A target longitudinal speed of sound among crystals of three elements

Using UPET at the PET-OMat-S level, we looked for a crystal among 10 crystals of three elements whose longitudinal speed of sound is 5.972 km/s, within 0.100 km/s, one calculation at a time. The table gives the volume per atom of each candidate, taken from earlier calculations.

| candidate | volume per atom (Å³) |
|---|---|
| Sc3Ga2N5 (Immm) | 10.87 |
| VPt2Si3 (Pmc2_1) | 14.55 |
| ZnSnN2 (P-4m2) | 13.91 |
| Fe3Co2Pt3 (P-4m2) | 13.20 |
| HfTi7Si8 (Pm) | 15.26 |
| ScGaAu (P6_3mc) | 18.67 |
| LiTaO3 (cubic perovskite) | 12.42 |
| VMoAs2 (P3m1) | 15.82 |
| Ga2SbAs (P-4m2) | 26.87 |
| CaMnZn (P4/nmm) | 21.55 |

For crystals of three elements, earlier results show that a larger volume per atom mostly goes with a lower longitudinal speed of sound. The choice of candidate follows this.

1. First up is Sc3Ga2N5: its longitudinal speed of sound comes out at 7.765 km/s.
2. Too high. A larger volume per atom should help, so VMoAs2 (15.82 Å³) comes next, giving 6.013 km/s.

This meets the target of 5.972 km/s, so it is the crystal in question.